Search over share of Te replaced by Se for a target mean nearest-neighbour distance of Zn4Cd2Te3S3 (Cm)

The question is which share of Te replaced by Se brings the mean nearest-neighbour distance of Zn4Cd2Te3S3 (Cm) to 2.44 Å within 0.01 Å. It is answered by runs with Stillinger-Weber in LAMMPS. The available settings are limited to 0, 33.3, 66.7 and 100 %.

The search begins at 33.3 %, which gives 2.46 Å. The result lies above the target. The direction is not yet known from a single run. A second run at 0 % gives 2.47 Å.

By a straight line through the last two results, the target lies at about 100 %. The nearest setting available is 100 %. There the result is 2.42 Å. Joined by a straight line, the last two runs reach the target at about 60 %. So the next run is at 66.7 %, the nearest setting available. It gives 2.44 Å. This meets the target of 2.44 Å. The search took four runs.